**A search among crystals of space group Fmm2 for a given formation energy**

Among 11 crystals of space group Fmm2, one with a formation energy of -2.396 eV/atom, within 0.100 eV/atom, is sought. Calculations with SevenNet-l3i5 in SevenNet are run one candidate at a time. The mean atomic mass is known for all candidates. It is listed below.

```
candidate      mean atomic mass (u)
GaIn3Sb2P2                       90
W3Si4Ge2                         90
Al2GaIn5P8                       59
Ag3W4                           151
VWMoSi6                          55
ZrSi3O8                          25
Si3SnO8                          28
Fe2SnPb3                        142
ZnAu2GeSe2S2                     94
V4Co2Ni2SiGe3                    57
W3SiGe5                         105
```

Earlier results for crystals of space group Fmm2 show a trend. Those with a higher mean atomic mass mostly have a higher formation energy. We use this to guide the choice.

For Al2GaIn5P8, the first candidate, the calculated formation energy is -0.356 eV/atom. Too high. A crystal with a lower mean atomic mass is next. ZrSi3O8 has 25 u and gives -2.860 eV/atom. Joining the last two results by a straight line points to a mean atomic mass near 31 u. Si3SnO8 is nearest among those left, with 28 u, and gives -2.377 eV/atom. This crystal meets the target. The search took three runs.